In search of the right biaxial strain in the (100) plane: the mean nearest-neighbour distance of NbCr2WN2 (P4/nmm)

Calculations with MACE-MPA-0, performed in MACE, are used to locate the biaxial strain in the (100) plane at which NbCr2WN2 (P4/nmm) has a mean nearest-neighbour distance of 2.051 Å, within 0.001 Å. Within this study, a crystal can be computed at -1.5, -0.75, 0, +0.75 and +1.5 % only.

Starting at 0 % gives a value of 2.066 Å. It is well established that stretching a crystal usually moves its atoms apart. As the current result was too high, the setting −1.5 % was the sensible next choice, and it returned 2.051 Å. The result falls within the tolerance, which concludes the search.